Screening crystals that contain tin for a target volume per atom

Which of 12 crystals that contain tin has a volume per atom of 25.898 Å³ within 0.800 Å³? The volume per atom is calculated with PET-MAD-S 1.6 in UPET 0.3.1, one candidate at a time.

Each candidate's mean atomic mass, already known, is listed in the table.

```
candidate       structure  mean atomic mass (u)
MgSnAsP        I2_12_12_1                 62.23
Si2Ge3Sn2C            R3m                 65.44
Sn2Sb                  P2                119.73
Li4InAgSn2           R-3m                 60.98
Ge4Sn2Te4SeS           Pm                 95.78
Cs4Sn3PbI12         Im-3m                130.89
In6Au2Sn            P-3m1                133.51
ZnSnO3               C2/m                 46.42
SnPbTe2              Pmm2                145.28
Zn4Cd2SnPbTe8          Pm                114.57
Cs2SnF6             Fm-3m                 55.39
Ba3ZrSn2O9          P-3m1                 58.98
```

Previous results for crystals that contain tin link a higher mean atomic mass mostly to a larger volume per atom, and the choice is based on this.

The first candidate, Ge4Sn2Te4SeS, gives 27.873 Å³.

This is too high, so a crystal with a lower mean atomic mass follows: MgSnAsP (62.23 u), which gives 26.460 Å³.

This result is within tolerance of the target, so this is the crystal sought.